We want to find the biaxial strain in the (001) plane at which Cu3AsSe4 (I-42m) attains a density of 5.831 g/cm³, to within 0.005 g/cm³. This is done with a series of calculations using LDA in VASP. A run is possible at each of -1, 0, +1 and +2 %, and these are the only settings we can use.

The first run, at 0 %, gives 5.899 g/cm³.

The result up to this point is too high. It is known that stretching a crystal usually lowers its density, so the setting has to be shifted accordingly, and with +2 % the calculation gives 5.831 g/cm³. This meets the target of 5.831 g/cm³ within the tolerance, and so the search is finished.